Question: at which biaxial strain in its plane does the maximum zone-centre phonon frequency without LO shift of Bi2TeSe2 (single layer) reach 160.24 cm⁻¹, within 0.90 cm⁻¹? Calculations with PBE in GPAW are used to find out. The available settings are -2, -1, 0, +1 and +2 %, and no others can be run.

The first setting tried is 0 %, which gives 164.64 cm⁻¹. Too high so far, and one run does not show which way to go. A second run at -2 % gives 173.25 cm⁻¹.

The last two runs, joined by a straight line, put the target near +1.0 %. Next is +1 %, the nearest available, with 160.30 cm⁻¹. This meets the target of 160.24 cm⁻¹. Search ends.